Search among crystals that contain magnesium for a target bulk modulus

The search covers 11 crystals that contain magnesium, with a target bulk modulus of 34.8 GPa and a tolerance of 5.0 GPa. Calculations are made with SevenNet-l3i5 in SevenNet 0.13.0, one candidate at a time. Values of formation energy already calculated for the candidates are collected in the following table.

| candidate | formation energy (eV/atom) |
|---|---|
| MgSc2O4 (R3m) | -3.2034 |
| Mg7ZnCd2Te10 (Pm) | -0.7539 |
| MgGa6Co6 (P6/mmm) | -0.2676 |
| MgSiN2 (P3m1) | -0.8530 |
| MgZnCd4N4 (P4/mmm) | 0.3997 |
| LiMg (CsCl type) | -0.0559 |
| MgZn2HgTe4 (I-42m) | -0.4939 |
| MgGa2O4 (spinel) | -2.1290 |
| Mg3Zn4O7 (R3m) | -1.9340 |
| MgZn3F8 (Immm) | -2.6583 |
| MgZnHg2Se4 (I-42m) | -0.5686 |

Earlier results for crystals that contain magnesium show that those with a higher formation energy mostly have a lower bulk modulus. This is used to guide the choice of candidates.

The first candidate is MgZn3F8, with a bulk modulus of 96.0 GPa. This is too high, so a crystal with a higher formation energy is taken next: Mg7ZnCd2Te10, with -0.7539 eV/atom. It gives 33.0 GPa. The search among the crystals ends here, since this one fulfils the condition.